To determine the pressure that gives Pb2TeSe (R-3m) a density of 8.565 g/cm³ (within 0.020 g/cm³), I performed calculations with PBEsol in Quantum ESPRESSO 7.5. Calculations are available only at the following settings: 0, 0.5, 1 and 2 GPa.

At 0.5 GPa, the starting point, the result is 8.478 g/cm³. It is known that pressure raises the density. With the current value too low, this points me towards 1 GPa, where the result is 8.559 g/cm³. This meets the target of 8.565 g/cm³ within the tolerance, which concludes the search.